The question addressed here is which share of Ge replaced by Sn yields a lattice parameter c of 7.469 Å for SiGe (Pm), within 0.030 Å. It is answered by PBE calculations in VASP. Runs can be carried out at 0, 25, 50, 75 and 100 % and at no other settings.

The initial run is performed at 0 % and gives 6.859 Å. With the first run placed at the extreme setting and its value too low, all remaining candidates lay on one side. Of these, 50 % was calculated next and yielded 7.155 Å. Since the last step was in the right direction but insufficient, the setting is moved on to 100 %, giving 7.465 Å. This is within the tolerance of the target, 7.469 Å, and the search was ended after three runs.